Searching crystals that contain silicon for a chosen minimum direct gap

This search goes through 15 crystals that contain silicon to find one with a minimum direct gap of 1.2 eV, within 0.2 eV. The minimum direct gap is calculated with r2SCAN in VASP, one candidate at a time. These calculations start from structures that had already been relaxed with PBEsol. We already know the mean atomic mass of all candidates. It is listed below.

| candidate | structure | mean atomic mass (u) |
|---|---|---|
| Si3N4 | P6_3/m | 20.0 |
| Na2SiSnCO7 | P2_1/m | 26.4 |
| HfSi3C4 | P3m1 | 38.8 |
| SiGe | C2/c | 50.4 |
| Si2GeSnO8 | P1 | 31.3 |
| Si2P2O | Cmc2_1 | 26.8 |
| Ba6SiGeO10 | I-42m | 60.3 |
| SiSn2CO8 | Cmmm | 33.8 |
| Si3Ge3N8 | R-3m | 29.6 |
| Zn2SiO4 | spinel | 31.8 |
| Si3Ge3N8 | Cc | 29.6 |
| Si5GeSnC5 | Cm | 32.7 |
| Si3Ge2 | C2/m | 45.9 |
| ZrSiO4 | P-4m2 | 30.6 |
| TiSi2O6 | C222 | 22.2 |

Among crystals that contain silicon, those with a higher mean atomic mass have mostly shown a smaller minimum direct gap in earlier results. That rule guides the choice here.

As a first try, Si2GeSnO8 gives 3.8 eV.

Because the result is too high, we choose SiGe, whose mean atomic mass of 50.4 u is higher. Its result is 0.9 eV.

Next, we draw a straight line through the last two results. It meets the target near a mean atomic mass of 48.4 u, so we take Si3Ge2, the closest remaining candidate at 45.9 u, and get 1.0 eV.

Here we have found the crystal we wanted, after three runs.